The aim was a mean nearest-neighbour distance of 2.0165 Å for Ti3VC2N2 (R3m), to within 0.0020 Å, by adjusting the biaxial strain in the (0001) plane. The calculations used GFN1-xTB in tblite 0.8.0. Please keep in mind that only -4.5, -3, -1.5 and 0 % can be computed. Intermediate settings are not accessible.

At 0 %, the calculation gives 2.0457 Å. At this point the result is too high. It is known that stretching a crystal usually moves its atoms apart, so the search moves to -3 %. This gives 2.0228 Å. Drawing a straight line through the two most recent points puts the target near -3.8 %, so the next run is at -4.5 %, the closest setting available, and it yields 2.0125 Å. This concludes the search without success. The results for -4.5 % and -3 % lie on either side of the target of 2.0165 Å, and no setting exists between them, but both miss the tolerance. Closest is -4.5 %, which gives 2.0125 Å. Linear interpolation puts the target at approximately -3.9 %.